**Selecting a crystal by ionisation energy from among films with (11-20) faces that contain antimony**

This workflow searches 14 films with (11-20) faces that contain antimony for an ionisation energy of 4.75 eV, accepting results within 0.03 eV. Each candidate is calculated in turn with PBE in Quantum ESPRESSO.

Each candidate's band gap has already been calculated. The values are summarised in the table below.

<table>
<tr><th>candidate</th><th>crystal structure</th><th>film</th><th>band gap (eV)</th></tr>
<tr><td>SrSb2O6(11-20)</td><td>P-31m</td><td>5.4 Å</td><td>2.3</td></tr>
<tr><td>Ga4SbAsP2(11-20)</td><td>–</td><td>8 Å, As at the surface</td><td>1.2</td></tr>
<tr><td>CdSnSbP(11-20)</td><td>R3m</td><td>8.7 Å</td><td>0.5</td></tr>
<tr><td>Cd2AgAuSb2(11-20)</td><td>R3m</td><td>4.7 Å</td><td>1.2</td></tr>
<tr><td>InAlSb2(11-20)</td><td>R3m</td><td>6.8 Å</td><td>0.2</td></tr>
<tr><td>Al2In3SbAs4(11-20)</td><td>R3m</td><td>4.3 Å</td><td>1.6</td></tr>
<tr><td>In2BiSb(11-20)</td><td>R3m</td><td>4.8 Å</td><td>0.9</td></tr>
<tr><td>Al3Ga2Sb5(11-20)</td><td>R3m</td><td>4.4 Å</td><td>1.2</td></tr>
<tr><td>Ga3SbAsP(11-20)</td><td>P3m1</td><td>4.1 Å</td><td>1.4</td></tr>
<tr><td>Ga5SbAs4(11-20)</td><td>R3m</td><td>6.2 Å</td><td>0.3</td></tr>
<tr><td>AlGaIn2Sb4(11-20)</td><td>R3m</td><td>11.4 Å</td><td>0.6</td></tr>
<tr><td>Ga3Sb2As(11-20)</td><td>P3m1</td><td>4.3 Å</td><td>1.1</td></tr>
<tr><td>Na3Li3Sb2(11-20)</td><td>P3m1</td><td>10.1 Å</td><td>0.7</td></tr>
<tr><td>InSb(11-20)</td><td>wurtzite</td><td>7.0 Å</td><td>0.8</td></tr>
</table>

Among films with (11-20) faces that contain antimony, a larger band gap has mostly gone with a higher ionisation energy in earlier results. The search uses this to decide which candidate to try.

First, Ga5SbAs4(11-20) is calculated, giving 4.92 eV.

Since the value is too high, InAlSb2(11-20) is tried next because of its smaller band gap of 0.2 eV. Its result is 4.77 eV.

The value is close enough to 4.75 eV, so this is the crystal required.